**Finding the pressure that gives AlCoAg2 (P4/mmm) the lattice parameter a we want**

At which pressure does AlCoAg2 (P4/mmm) reach a lattice parameter a of 3.7394 Å, within 0.0020 Å? We answer that by running PBEsol calculations in VASP 6.6.1. Keep in mind that the choices are 0, 2, 4 and 6 GPa. We can't do a run at any other setting.

Starting at 0 GPa, we get 3.7666 Å. So far the result is too high. The physics helps here: pressure usually shortens the lattice parameters. Following that, we pick 2 GPa, which comes out at 3.7523 Å.

A linear estimate based on the last two runs says about 3.8 GPa. The nearest setting we have is 4 GPa, giving 3.7391 Å. This result meets the target within the tolerance, and with three runs made, we're finished.